This section determines the thickness of a film with (001) faces at which SiO2 (P4_12_12) has an electron affinity of 4.073 eV, to within 0.007 eV, using HSE06@PBE calculations in GPAW. The crystal structures were relaxed beforehand with a different method, PBE. I could run the calculations only at the following settings: 7.1, 8.8, 10.6 and 12.4 Å.

I began at 10.6 Å, which gave 3.975 eV. Too low a value and no indication of direction led to a second run, at 12.4 Å, which yielded 3.933 eV. That step took the value away from the target. The next run was at 8.8 Å, on the opposite side, and gave 4.023 eV. Going further in the same direction, to 7.1 Å, gave 4.073 eV. With this value inside the tolerance, I ended the search, having made four runs.